Target shear modulus within crystals of four elements

The question is which of 12 crystals of four elements has a shear modulus of 146.29 GPa, within 4.00 GPa. The shear modulus is calculated for one candidate at a time with PET-OMat-S in UPET 0.3.1. Earlier calculations give the volume per atom of each candidate. The table lists these values.

```
candidate	structure	volume per atom (Å³)
HfCoNiSi2	Cmme	13.4
MnAlInCo	Imma	14.4
Mg2SiGeN4	Pc	11.5
MnFe3Ni2Pd2	P4mm	12.8
Nb3Co3SiGe2	P-62m	14.1
Ta2Cr3CN4	Amm2	9.3
ZrNb3C2N2	P3m1	11.4
ScNbMnCo	P4mm	14.9
Ti2WSiC4	P3m1	12.5
HfCoNiSi2	P4/nmm	13.5
Ta2Nb2C3N	P3m1	11.2
TaNiIr2Si4	Pm	14.2
```

Earlier results for crystals of four elements show a trend. Those with a larger volume per atom mostly have a lower shear modulus. This guides the choice of candidate.

First, ZrNb3C2N2 is calculated. It gives 133.73 GPa. The value is too low. The search moves to a smaller volume per atom. For Ta2Nb2C3N, with 11.2 Å³, the result is 137.83 GPa. This is below the target. The next candidate should have a smaller volume per atom. The choice is Ta2Cr3CN4 (9.3 Å³), which gives 197.90 GPa. The search ends without a match. The results so far and the rule that guided the search place the wanted volume per atom between 9.3 Å³ and 11.2 Å³. No untried candidate has a volume per atom in that range. The closest result was that of Ta2Nb2C3N, at 137.83 GPa.